## Finding the biaxial strain in the (100) plane that gives HfTi5C3N3 (Cm) a target density

Find the biaxial strain in the (100) plane for which the density of HfTi5C3N3 (Cm) is 6.32 g/cm³, to within 0.02 g/cm³. The density comes from PET-MAD-S 1.6 calculations in UPET. The available settings are 0, +1.2, +2.4 and +3.6 %. There are no runs at any other setting.

Starting point: 0 %, which gives 6.70 g/cm³. The value so far is too high. Since stretching a crystal usually lowers its density, the next setting to try is +1.2 %, on the side that this points to. It gives 6.57 g/cm³. A linear estimate from the last two runs gives about +3.5 %. The closest available setting is +3.6 %, and it gives 6.33 g/cm³. This lies within the tolerance of the target, and the search is done.